**Finding the share of P replaced by N at which InP (zinc blende) reaches a target bulk modulus**

Which share of P replaced by N gives InP (zinc blende) a bulk modulus of 81 GPa? We accept results within 4 GPa. The calculations use the unnamed code with r2SCAN. Only a fixed set of settings can be used. These are 0, 25, 50, 75 and 100 %.

Our first calculation is at 75 %. It yields 113 GPa. The value is too high. We do not yet know the direction, so a second run is made at 25 %. The result is 80 GPa. The result lies within the tolerance of the target value. We stop. By interpolation, the setting for exactly 81 GPa is about 26.5 %.